Screening of crystals of space group Fm-3m for a set volume per atom

Among 13 crystals of space group Fm-3m, a crystal with a volume per atom of 32.369 Å³, within 0.900 Å³, is sought. Each volume per atom comes from an r2SCAN calculation in VASP, done one candidate after another. Below, the known mean atomic mass is given for each candidate.

| candidate | mean atomic mass (u) |
|---|---|
| Sr2ZrPbO6 | 57 |
| Sr2ZrGeO6 | 44 |
| ZrHfCd2O6 | 59 |
| Cs2TeCl6 | 67 |
| RbK2BiCl6 | 59 |
| Ca3WO6 | 40 |
| Rb2TeBr6 | 86 |
| TiSnH6 | 22 |
| Sr2ZrSnO6 | 48 |
| BaSrPb6 | 184 |
| Ca2ZnWO6 | 43 |
| LaTaSn2O6 | 65 |
| Cs2NaYCl6 | 59 |

The choice is guided by earlier results for crystals of space group Fm-3m: those with a higher mean atomic mass mostly have a larger volume per atom.

The search begins with TiSnH6, which gives 13.015 Å³.

Too low. Next comes Cs2TeCl6, whose mean atomic mass is higher at 67 u, and it gives 32.660 Å³.

That value lies within the tolerance, and the search among crystals ends here after two runs.